Out of 10 crystals that contain selenium, the aim was to find one with a density of 2.8 g/cm³, allowing 0.1 g/cm³. Candidates were calculated one after another with MACE-MPA-0 in MACE. We already had the mean atomic mass for all candidates, as shown in the table.

```json
[
  {"candidate": "MgAg2GeSe4", "structure": "I-4", "mean atomic mass (u)": 79},
  {"candidate": "Mg3HgSe2S2", "structure": "Amm2", "mean atomic mass (u)": 62},
  {"candidate": "Au2HgSnSe4", "structure": "I-42m", "mean atomic mass (u)": 129},
  {"candidate": "InAgSe2", "structure": "I-42d", "mean atomic mass (u)": 95},
  {"candidate": "BeSe", "structure": "NiAs type", "mean atomic mass (u)": 44},
  {"candidate": "Cd5SeS4", "structure": "Cm", "mean atomic mass (u)": 77},
  {"candidate": "NiCu2Se3", "structure": "P-6m2", "mean atomic mass (u)": 70},
  {"candidate": "Li2Se", "structure": "antifluorite", "mean atomic mass (u)": 31},
  {"candidate": "In2CdSe4", "structure": "Aem2", "mean atomic mass (u)": 94},
  {"candidate": "CdHg4Te4Se", "structure": "R-3m", "mean atomic mass (u)": 150}
]
```

For crystals that contain selenium, earlier results indicated that a higher mean atomic mass mostly went with a higher density. We used this to choose among the candidates.

For the first candidate, BeSe, the calculation gave 5.0 g/cm³.

The last value exceeded the target, so Li2Se, with its lower mean atomic mass of 31 u, was calculated next, giving 2.8 g/cm³.

This crystal met the target within the tolerance, and the search ended after two runs.